I want to find which of 10 crystals that contain germanium has a minimum direct gap of 3.3 eV, within 0.1 eV. I calculate the minimum direct gap for one candidate at a time with LDA in VASP. Before these runs, the structures were relaxed with PBEsol. Candidates with their mean atomic mass, known in advance:

| candidate | structure | mean atomic mass (u) |
|---|---|---|
| GeSe2 | I-42d | 77 |
| Hf3Ge3N8 | R3 | 62 |
| Na2GeO3 | Cmc2_1 | 28 |
| SiGeO4 | C222_1 | 27 |
| Si3GeP4SeO | P1 | 38 |
| HfSiGe2O8 | Pm | 40 |
| Si2Ge | Cm | 43 |
| ZrGeO4 | C2/m | 38 |
| LuTaGe2O6 | P4/mmm | 60 |
| Ge2SnO6 | C2/c | 40 |

For crystals that contain germanium, earlier results suggest that when the mean atomic mass is higher, the minimum direct gap is mostly smaller. That guides my next pick.

I started with SiGeO4 and got 4.0 eV. The result is above the target, so I picked Si3GeP4SeO, with a higher mean atomic mass of 38 u. Result: 1.1 eV. The last two results point, along a straight line, to a mean atomic mass near 30 u. I ran Na2GeO3, whose mean atomic mass is 28 u, and got 3.2 eV. Close enough to 3.3 eV. This is the one.